Among 10 crystals that contain sulfur, one with a minimum optical phonon frequency of 50.38 cm⁻¹, within 3.00 cm⁻¹, is wanted. Calculations with SevenNet-0+D3(BJ) in SevenNet treat one candidate at a time. The following table gives the known mean atomic mass of each candidate.

| candidate | structure | mean atomic mass (u) |
|---|---|---|
| ZnAl2S4 | spinel | 35 |
| WTeS | P-3m1 | 114 |
| GaInS2 | P-6m2 | 62 |
| Bi2Sb2Te3S3 | R3m | 114 |
| Zr2TiVS8 | P-3m1 | 45 |
| NaYSO | Pmm2 | 40 |
| ZnBe2Cd3S6 | P1 | 51 |
| Al2SeS | R3m | 41 |
| Zn4TeSeS2 | P3m1 | 67 |
| CrMoS4 | P-6m2 | 46 |

Among crystals that contain sulfur, a higher mean atomic mass has in earlier results mostly gone together with a lower minimum optical phonon frequency. The search draws on this tendency.

The search starts with ZnAl2S4. The result is 113.80 cm⁻¹. The result exceeds the target. We therefore turn to WTeS, whose mean atomic mass of 114 u is higher. Its value is 22.25 cm⁻¹. The next candidate, Zn4TeSeS2, has a lower mean atomic mass of 67 u, since the last result was too low. It gives 34.01 cm⁻¹. This is too low, so a crystal with a lower mean atomic mass comes next. It is ZnBe2Cd3S6, with a mean atomic mass of 51 u, and it gives 51.90 cm⁻¹. This lies within the tolerance. This crystal is the one that was sought.